For Si4Ge (R3m), we search for the strain along [0001] under uniaxial stress that brings the minimum direct gap to 1.204 eV, accepting any result within 0.020 eV. All runs use PBE in VASP 6.6.1. Runs are available at -2, -1, 0, +1 and +2 % and at no other settings.

The search opens with a run at +1 %, which gives 1.248 eV. Since the result is above the target and one run gives no direction, we add a run at 0 %, which yields 1.198 eV. That is within the tolerance, and the search stops here, after two runs in total. By interpolation, the setting for exactly 1.204 eV lies at about +0.12 %.